Aim: among 14 crystals of space group C2/m, find one with a shear modulus of 29.2 GPa, within 2.0 GPa. Candidates are calculated one by one with MACE-MPA-0+D3(BJ) in MACE 0.3.16. Earlier calculations give the mean nearest-neighbour distance of each candidate:

| candidate | mean nearest-neighbour distance (Å) |
|---|---|
| Y2Sc2AlN5 | 2.22 |
| Hf2PtS6 | 2.47 |
| SrCaO4 | 1.82 |
| ScAl2Ag3O6 | 2.00 |
| As2Te3 | 2.76 |
| LiBiCl4 | 2.62 |
| AlGaSe3 | 2.44 |
| AlGaCu2O4 | 1.89 |
| Bi2Sb2Te3S3 | 2.83 |
| NaSc2AgO4 | 2.20 |
| LiBiBr4 | 2.78 |
| Sc2InCu3O6 | 1.91 |
| LiBiI4 | 3.00 |
| Ge3As2P | 2.40 |

Since a larger mean nearest-neighbour distance has mostly meant a lower shear modulus for crystals of space group C2/m in earlier results, the next candidate is picked by its mean nearest-neighbour distance.

Starting with Y2Sc2AlN5, the calculated shear modulus is 123.2 GPa.

To come down, the next choice is LiBiI4, whose mean nearest-neighbour distance of 3.00 Å is larger. It gives 8.2 GPa.

Linear estimate: a mean nearest-neighbour distance of about 2.86 Å. Nearest remaining candidate Bi2Sb2Te3S3 (2.83 Å), result 14.5 GPa.

The linear estimate from the last two results is a mean nearest-neighbour distance of about 2.43 Å. The closest remaining candidate is AlGaSe3, at 2.44 Å: 26.2 GPa.

From the last two results, a straight line points to a mean nearest-neighbour distance near 2.34 Å. Ge3As2P is nearest among those left, with 2.40 Å, and gives 28.6 GPa.

This crystal fits the target, so the search stops here.